Among 12 crystals of space group P6_3mc, I search for a maximum zone-centre phonon frequency without LO shift of 299 cm⁻¹ within 20 cm⁻¹, using PET-OMat-S in UPET 0.3.1 for one candidate after another. The mean atomic mass of each candidate is already known and is listed below.

\begin{tabular}{lr}
\hline
candidate & mean atomic mass (u) \\
\hline
ScAlAu & 89.64 \\
SiSn & 73.40 \\
AgPbN & 109.69 \\
La4MnS6O & 68.24 \\
AgGeN & 64.84 \\
ZrC & 51.62 \\
TiGeC2 & 36.13 \\
ZnSnTe2 & 109.82 \\
ZnS & 48.72 \\
ZnCdSe2 & 83.93 \\
HfTiC2 & 62.59 \\
AgSnN & 80.20 \\
\hline
\end{tabular}

Earlier results for crystals of space group P6_3mc show that those with a higher mean atomic mass mostly have a lower maximum zone-centre phonon frequency without LO shift. I used this to choose among the candidates. The first candidate is SiSn, with a maximum zone-centre phonon frequency without LO shift of 336 cm⁻¹. Too high, so next comes AgSnN with a higher mean atomic mass of 80.20 u, giving 434 cm⁻¹. Contrary to the rule of thumb, AgSnN took the value further from the target. The mean atomic mass clearly does not decide everything, and I go on. To bring the value down, I pick ScAlAu, with a higher mean atomic mass (89.64 u), and get 309 cm⁻¹. This is the crystal I was looking for.